## Biaxial strain in the (0001) plane as a control on the mean nearest-neighbour distance of W3MoS8 (R3m)

We sought the biaxial strain in the (0001) plane at which the mean nearest-neighbour distance of W3MoS8 (R3m) reached 2.3932 Å to within 0.0007 Å, using SevenNet-l3i5+D3(BJ) calculations in SevenNet 0.13.0. The available runs covered -2.25, -1.5, -0.75 and 0 % and no other settings.

The first run, at 0 %, gave 2.4067 Å. −0.75 % came next and gave 2.4022 Å. It was chosen because the value had been too high and stretching a crystal usually moves its atoms apart. A linear estimate from the last two runs put the target near −2.25 %, so we ran at −2.25 %, the closest setting available. It gave 2.3935 Å. It was within the tolerance, so the search stopped there.